Task: find which of 12 crystals that contain niobium has a mean nearest-neighbour distance of 2.0136 Å, within 0.0300 Å. Mean nearest-neighbour distance is calculated one candidate at a time with LDA in SIESTA.

Candidates and their mean atomic mass, known beforehand:

| candidate | structure | mean atomic mass (u) |
|---|---|---|
| NbAl3 | I4/mmm | 43.46 |
| Nb2O5 | I4/mmm | 37.97 |
| NbMoSi4 | Cmmm | 50.20 |
| YNbO4 | P2_1/c | 40.97 |
| TiNbC2 | P4/mmm | 41.20 |
| NbMoC2 | Pmm2 | 53.22 |
| TiTaNbN3 | C2/m | 60.62 |
| NbW2MoSe8 | Pmm2 | 99.03 |
| NbSbP2I2 | P-6m2 | 88.40 |
| TaNbH2S6 | R3 | 46.82 |
| YNbO4 | C2/m | 40.97 |
| Ti2NbMoC4 | Cmm2 | 41.58 |

Earlier results for crystals that contain niobium show that those with a higher mean atomic mass mostly have a larger mean nearest-neighbour distance. This guides the choice of the next candidate.

Candidate one, NbMoC2, yields 2.1897 Å.

The result is above target. Next is Ti2NbMoC4, with a lower mean atomic mass of 41.58 u, giving 2.1626 Å.

Nb2O5 follows, chosen for its lower mean atomic mass of 37.97 u. Result: 1.8971 Å.

The value is too low. TiNbC2, whose mean atomic mass is higher at 41.20 u, gives 2.1748 Å.

To bring the value down, YNbO4 (P2_1/c) (mean atomic mass 40.97 u, so lower) is tried: 1.9965 Å.

With this result inside the tolerance, this crystal is the answer. The search ends.